### On the biaxial strain in the (001) plane at which CdSn2O5 (Cmcm) attains a set density

At which biaxial strain in the (001) plane does the density of CdSn2O5 (Cmcm) come to 6.164 g/cm³, within 0.010 g/cm³? Calculations with PBE, run in VASP, are used to answer this. Only the settings -4.5, -3, -1.5 and 0 % can be used for runs.

A first run at -3 % gives 6.261 g/cm³. The value so far is too high. Since stretching a crystal usually lowers its density, 0 % was run next. It gave 6.063 g/cm³. A straight line through the two latest results meets the target at about -1.5 %. The setting -1.5 % is taken as nearest and gives 6.163 g/cm³. The target is reached within the tolerance, and the search is stopped.